**Finding the pressure that gives SrMgSO (R3m) a prescribed effective electron mass**

Calculations with PBEsol in SIESTA are used to determine the pressure at which the effective electron mass of SrMgSO (R3m) equals 0.33 mₑ, within 0.01 mₑ. All structures used here had been relaxed beforehand, with PBE. It is assumed that runs are possible at 0, 4, 8 and 16 GPa and at no other settings.

A starting value of 0.31 mₑ is obtained at 4 GPa. As the result lies too low and one run gives no direction, a second calculation is carried out at 0 GPa. It yields 0.29 mₑ. A straight-line estimate from the last two runs gives approximately 8.0 GPa. The nearest possible setting, 8 GPa, is taken, and a value of 0.33 mₑ results. This is within the tolerance, and the search is ended.

All runs described above are listed below in the order in which they were carried out.

| pressure (GPa) | electron mass (mₑ) |
|---|---|
| 4 | 0.31 |
| 0 | 0.29 |
| 8 | 0.33 |